### The hunt for a set Debye temperature among crystals of space group Cm

Among 12 crystals of space group Cm, the aim is one with a Debye temperature of 462.7 K, give or take 20.0 K. The Debye temperature is calculated with PET-MAD-S 1.6 in UPET 0.3.1 for one candidate after another. For every candidate, the volume per atom is known from previous calculations:

```
candidate     volume per atom (Å³)
YAl3In4N8                    13.69
Al5GaSbAs3P2                 23.10
HfTaW2N4                     10.64
Si7Ge3Sn3C                   21.78
AlGaSbAs                     25.91
CdHg4Te4S                    33.37
GaIn2BiSb2                   33.93
K8Sb5P                       38.24
AlGa2In3N6                   13.19
TaV3B4                        9.63
YAl4GaN6                     11.71
AlGa2SbP2                    22.89
```

For crystals of space group Cm, earlier calculations suggest that the Debye temperature is mostly lower when the volume per atom is larger. The choice of candidates follows that trend.

A calculation for GaIn2BiSb2 opens the search and yields 195.1 K.

Since the value is below the target, AlGa2SbP2 follows, its volume per atom of 22.89 Å³ being smaller. It returns 358.6 K.

The last two points suggest, along a straight line, a volume per atom near 15.86 Å³. Among those left, YAl3In4N8 is closest at 13.69 Å³, and its result is 476.1 K.

That matches the target of 462.7 K, so this crystal is the one sought.